Calculations with PBEsol in VASP 6.6.1 are used to find the pressure at which the basal-plane lattice thermal conductivity at 300 K of BPO4 (I-4) comes to 58.3 W/(m K), within 0.4 W/(m K). For this question, results can be obtained at 0, 1.5, 3 and 4.5 GPa only.

A first run was made at 0 GPa, giving 50.7 W/(m K).

Since the first run, at an extreme setting, gave a value that was too low, the settings on one side only are left. The next run is made with 3 GPa, giving 56.8 W/(m K).

Since the last step moved in the right direction but fell short, a run further on, at 4.5 GPa, was made and gave 58.2 W/(m K).

This agrees with the target of 58.3 W/(m K) within the tolerance. The search is therefore completed, after three runs.